The aim is to find the biaxial strain in the (0001) plane that brings the maximum zone-centre phonon frequency without LO shift of NbMo2 (CdI2 type) to 209.57 cm⁻¹ within 0.80 cm⁻¹, using PET-OMAD-S calculations performed in UPET. The available runs are restricted to the settings 0, +1.2, +2.4 and +3.6 %.

At 0 %, the first run yields 225.02 cm⁻¹. Because the initial run was made at the extreme setting and its value was too high, the search could continue in one direction only. At +1.2 % the value is 219.81 cm⁻¹.

A linear estimate from the last two runs places the target near +3.6 %. The closest setting available, +3.6 %, yields 209.07 cm⁻¹. The value is within the tolerance of the target, so the search stops here, after three runs in total.